**A target minimum direct gap among crystals of space group C2/m**

Out of 11 crystals of space group C2/m, we want the one with a minimum direct gap of 4.6 eV, within 0.2 eV. Candidates are calculated in turn with r2SCAN+rVV10, using the unnamed plane-wave code.

Listed below is the known mean atomic mass for each of the candidates.

\begin{tabular}{lr}
\hline
candidate & mean atomic mass (u) \\
\hline
HfPt3Se8 & 116.29 \\
GeSn3O8 & 46.40 \\
GeSnBi4Te8 & 146.29 \\
Sc2O3 & 27.58 \\
Y6AlN7 & 47.03 \\
SnBiSbTe4 & 137.12 \\
Ba2LaNbO6 & 60.25 \\
Mg4ZrHfO8 & 35.35 \\
Nb4Cu2O11 & 39.69 \\
Sb2As4Te8S & 106.40 \\
TiPtS4 & 61.86 \\
\hline
\end{tabular}

In earlier results for crystals of space group C2/m, the minimum direct gap was mostly smaller where the mean atomic mass was higher. This tells us which candidate to try next.

We start with HfPt3Se8: 1.0 eV.

That is too low, so the next pick has a lower mean atomic mass: Sc2O3, at 27.58 u. It gives 4.5 eV.

So this crystal is the one we were looking for.